Which of 12 crystals of space group Cm that contain selenium has a formation energy of −0.88 eV/atom, to within 0.02 eV/atom? The formation energy is calculated for one candidate after another with revPBE in SIESTA.

Known values of mean atomic mass for the candidates are collected below.

| candidate | mean atomic mass (u) |
|---|---|
| Ge2Sn2Te3Se | 105.6 |
| Zn3Cd2Te3Se2 | 96.2 |
| Mg2Cd2TeSe3 | 79.7 |
| Mg2Hg2TeSe3 | 101.8 |
| Hg4TeSeS2 | 134.1 |
| Mg3Cd2Te3Se2 | 83.8 |
| Cd2Hg3Te3Se2 | 136.7 |
| Mg2Zn2TeSe3 | 68.0 |
| Al4TeSe2S | 53.2 |
| Cd4TeSeS2 | 90.0 |
| In4TeSe2S | 97.1 |
| Ga4TeSe2S | 74.6 |

In earlier results for crystals of space group Cm that contain selenium, mean atomic mass and formation energy mostly rise together: a higher mean atomic mass goes with a higher formation energy. This guides the choice.

The first candidate is Hg4TeSeS2, with a formation energy of −0.36 eV/atom.

Since the result is above the target, Mg2Cd2TeSe3 is chosen next for its lower mean atomic mass of 79.7 u. Its result is −0.88 eV/atom.

After two runs, Mg2Cd2TeSe3 gives −0.88 eV/atom, which is close enough to −0.88 eV/atom.